For InP (wurtzite), the ionisation energy depends on the thickness of a film with (10-10) faces. The search seeks an ionisation energy of 5.31 eV, within 0.01 eV. The calculations use GPAW with PBE. Calculations are available only at 3.6, 7.3, 10.9 and 14.5 Å.

The first run is made at 7.3 Å. The result is 5.21 eV. The value is too low. With only one run, the direction is unclear. A run at 10.9 Å gives 5.16 eV. The value moved away from the target. So 3.6 Å, in the other direction, is tried next. It gives 5.31 eV. This is within the tolerance, and the search ended.